# Searching crystals with the half-Heusler structure for a target longitudinal speed of sound

We searched 11 crystals with the half-Heusler structure for a longitudinal speed of sound of 5.0 km/s (tolerance 0.1 km/s), calculating one candidate after another with PET-OMAD-S in UPET. For each candidate, the volume per atom from earlier calculations is as follows:

```
candidate,volume per atom (Å³)
MgAgSn,22.30
AlInPt,19.49
CaAuAs,22.72
TiInAu,20.33
LiMgSn,21.47
ZrPtSi,18.68
HfAlAu,20.08
NaSrSb,36.00
CaAuBi,26.68
AlGaAu,18.25
HfPdSi,18.00
```

For crystals with the half-Heusler structure, earlier results show that a larger volume per atom mostly goes with a lower longitudinal speed of sound. The choice of candidate follows this.

First up is AlInPt: its longitudinal speed of sound comes out at 4.0 km/s. Below the target, hence a smaller volume per atom: HfPdSi, with 18.00 Å³, gives 5.0 km/s. This meets the target of 5.0 km/s, so it is the crystal in question.